### A target heat capacity at 300 K among crystals of three elements

Which of 12 crystals of three elements has a heat capacity at 300 K of 21.8 J/(K·mol of atoms), within 0.4 J/(K·mol of atoms)? We calculate the heat capacity at 300 K one candidate at a time with LDA in VASP 6.6.1. We start from the volume per atom of each candidate, known from earlier calculations:

```json
[
  {"candidate": "NiIrSi4", "structure": "P4/mmm", "volume per atom (Å³)": 13.98},
  {"candidate": "LiPd2Sn", "structure": "Heusler", "volume per atom (Å³)": 14.89},
  {"candidate": "ZrPtSi", "structure": "half-Heusler", "volume per atom (Å³)": 18.42},
  {"candidate": "TiNbMo2", "structure": "Heusler", "volume per atom (Å³)": 15.46},
  {"candidate": "TiNbRu2", "structure": "Heusler", "volume per atom (Å³)": 14.54},
  {"candidate": "Ba2NCl", "structure": "R-3m", "volume per atom (Å³)": 25.83},
  {"candidate": "B4AsN3", "structure": "P-43m", "volume per atom (Å³)": 7.53},
  {"candidate": "B2AsN", "structure": "P-4m2", "volume per atom (Å³)": 9.27},
  {"candidate": "K4SeS", "structure": "P4/mmm", "volume per atom (Å³)": 32.86},
  {"candidate": "LiPd2Ge", "structure": "Heusler", "volume per atom (Å³)": 13.14},
  {"candidate": "MgAgSb", "structure": "half-Heusler", "volume per atom (Å³)": 21.95},
  {"candidate": "Cd3HgSe4", "structure": "P-43m", "volume per atom (Å³)": 27.54}
]
```

Earlier results for crystals of three elements show that those with a larger volume per atom mostly have a higher heat capacity at 300 K. We use this to guide the choice.

1. We start with ZrPtSi. Its heat capacity at 300 K comes out as 23.0 J/(K·mol of atoms).
2. The last value is too high. A smaller volume per atom points to TiNbMo2, at 15.46 Å³, which gives 24.2 J/(K·mol of atoms).
3. Contrary to the rule of thumb, TiNbMo2 takes us further from the target. The volume per atom is clearly not the only factor, and we continue. Since the result is too high, we go to a smaller volume per atom: B2AsN, at 9.27 Å³, gives 14.7 J/(K·mol of atoms).
4. Drawing a straight line through the two latest results gives a volume per atom of about 13.90 Å³. We take NiIrSi4, at 13.98 Å³ the closest of those left, and get 21.9 J/(K·mol of atoms).

The result is close enough to 21.8 J/(K·mol of atoms), so we have found the crystal we were after.